### Search over biaxial strain in the (0001) plane for a chosen density in ZrSnSeS3 (P3m1)

Aim: find the biaxial strain in the (0001) plane at which ZrSnSeS3 (P3m1) has a density of 4.44 g/cm³, within 0.01 g/cm³. Calculations with PET-MAD-S 1.6+D3(BJ) in UPET 0.3.1. Runs can be set up at -0.75, 0, +0.75 and +1.5 %. Intermediate settings are not possible.

At 0 % the first run gives 4.48 g/cm³.

The value is too high. Stretching a crystal usually lowers its density, so the search moves to +1.5 %, which gives 4.41 g/cm³.

From a linear estimate through the last two points, the target lies at about +0.86 %. The nearest setting available is +0.75 %, which gives 4.44 g/cm³.

The target was 4.44 g/cm³, and this result is within tolerance. Done.